Calculations with PBE+D3(BJ) in SIESTA 5.4.2 were made, one candidate at a time, to find which of 11 crystals that contain zinc reached a shear modulus of 16.72 GPa, within 0.60 GPa. Values of the mean nearest-neighbour distance for all candidates came from earlier calculations and are shown below.

| candidate | structure | mean nearest-neighbour distance (Å) |
|---|---|---|
| MgZnCdHgTe4 | I-4 | 2.72 |
| ZnCdHgS3 | P3m1 | 2.45 |
| ZnIn4HgS8 | F-43m | 2.51 |
| ZnCdSe2 | P3m1 | 2.52 |
| MgZn3Te2S2 | P3m1 | 2.49 |
| ZnSe | P6_222 | 2.48 |
| MgZn3Cd2O6 | C2 | 2.02 |
| Zn3Hg3Te2Se3S | P31m | 2.52 |
| ZnSe | zinc blende | 2.47 |
| Zn3CdO4 | P-43m | 2.01 |
| CaZn3O4 | P-43m | 2.03 |

In selecting candidates, I relied on the trend found earlier for crystals that contain zinc: those with a larger mean nearest-neighbour distance mostly showed a lower shear modulus.

1. First, ZnCdHgS3 was calculated, with a result of 18.09 GPa.
2. As the result lay above the target, MgZn3Te2S2 was taken next for its larger mean nearest-neighbour distance of 2.49 Å, and it gave 19.49 GPa.
3. Contrary to the rule of thumb, MgZn3Te2S2 moved the result away from the target. The mean nearest-neighbour distance evidently did not decide the outcome on its own, and the search went on. Since the result was too high, the next candidate was chosen with a larger mean nearest-neighbour distance. This was ZnCdSe2 (2.52 Å), which gave 17.02 GPa.

This crystal therefore matched the target of 16.72 GPa, and the search was complete after three runs.